This entry documents a search among 12 crystals that contain nitrogen for a minimum direct gap of 8.899 eV (tolerance 0.100 eV), evaluating candidates individually with rev-vdW-DF2 in VASP.

The table below lists, for each candidate, the formation energy obtained in earlier calculations.

```
candidate,formation energy (eV/atom)
InB7N8 (Cmm2),-0.8156
GaB3P2N2 (Cm),-0.3422
In2B3N5 (Fmm2),-0.3982
AlB3P2N2 (Cm),-0.5243
Al2B4P3N3 (Amm2),-0.3387
GaBN2 (Aem2),-0.6849
Ga7InN8 (Cmm2),-0.2750
AgBiNF (P3m1),-0.2256
BN (zinc blende),-1.3727
ScBN2 (Pmma),-0.9762
AlB7N8 (Pmm2),-1.0874
AlB5P3N3 (P-6m2),-0.0280
```

The search draws on a tendency seen in earlier results for crystals that contain nitrogen, where those with a higher formation energy mostly have a smaller minimum direct gap.

In2B3N5 is taken first. Its minimum direct gap comes out as 2.519 eV.

This result is too low. A crystal with a lower formation energy is therefore next. This is BN, with a formation energy of -1.3727 eV/atom. It gives 8.838 eV.

The result is close enough to 8.899 eV, so this is the crystal that was looked for. The search took two runs.